We search 10 crystals of space group P312 for an elastic constant C33 of 302.9 GPa, within 6.0 GPa, calculating one candidate after another with PET-OMAD-S as implemented in UPET 0.3.1. The table below summarizes what earlier calculations give for the formation energy of each candidate.

```
candidate  formation energy (eV/atom)
NbAl7Rh3W                       -0.40
TaAl7Rh3W                       -0.38
ZrHfMo4N6                       -0.92
TiAl7Rh3W                       -0.43
Ta6CN2                          -0.96
V6BiN2                          -0.25
Al10WMo                         -0.19
V6PN2                           -0.81
V6SbN2                          -0.37
V6AsN2                          -0.63
```

Looking at earlier results for crystals of space group P312, a higher formation energy usually comes with a lower elastic constant C33. The search makes use of this.

1. We begin with Al10WMo, whose elastic constant C33 comes out as 281.7 GPa.
2. The last result is too low, which points to a crystal with a lower formation energy. For V6BiN2, with -0.25 eV/atom, we get 271.0 GPa.
3. This moves away from the target despite the rule of thumb, a reminder that the formation energy is only a rough guide. We continue with V6BiN2 set aside. With the result below the target, we try V6SbN2, whose formation energy of -0.37 eV/atom is lower. Its result is 302.0 GPa.

That settles it: this is the crystal the search set out to find.